Screening of crystals of three elements for a target minimum direct gap

Among 11 crystals of three elements, one with a minimum direct gap of 1.9 eV (tolerance 0.1 eV) is sought. Each candidate is calculated in turn at the PBEsol+D3(BJ) level in SIESTA 5.4.2. All calculations used geometries relaxed beforehand with r2SCAN+D3(BJ).

The following table lists the candidates with their mean atomic masses, which are known beforehand.

| candidate | structure | mean atomic mass (u) |
|---|---|---|
| In2SeS | Cm | 85.17 |
| Bi3SbTe6 | Cm | 151.43 |
| Ga2SeS | P-3m1 | 62.62 |
| Ga4SeS3 | Cm | 56.76 |
| GaInSe2 | P-6m2 | 85.62 |
| In4Se3S | Pm | 91.03 |
| GaInS3 | Cmc2_1 | 56.14 |
| In2TeSe | R3m | 109.05 |
| AlB3N4 | Imm2 | 14.43 |
| B2PN | Cmm2 | 16.65 |
| Ge3As2P | C2/m | 66.45 |

The selection uses a trend from earlier results for crystals of three elements: where the mean atomic mass is higher, the minimum direct gap is mostly smaller. For Ga2SeS, the first candidate, the calculated minimum direct gap is 1.3 eV. Below target. Next is AlB3N4, with a lower mean atomic mass (14.43 u). Result: 2.8 eV. Fitting a straight line to the last two points, the target corresponds to a mean atomic mass near 43.34 u. GaInS3, at 56.14 u, is the nearest candidate left and yields 1.9 eV. This meets the target of 1.9 eV, so the search ends with this crystal after three runs.